This section asks which biaxial strain in the (0001) plane gives ScGaO3 (P6_3/mmc) a density of 4.933 g/cm³, within 0.007 g/cm³, and answers it with PBEsol calculations in SIESTA 5.4.2. Calculations can be done at -1, 0, +1 and +2 % and at no other setting.

The first run, at 0 %, gives 4.881 g/cm³.

It is known that stretching a crystal usually lowers its density. With the current value too low, the search continues at -1 %, which yields 4.931 g/cm³.

This is within the tolerance, and the search ends.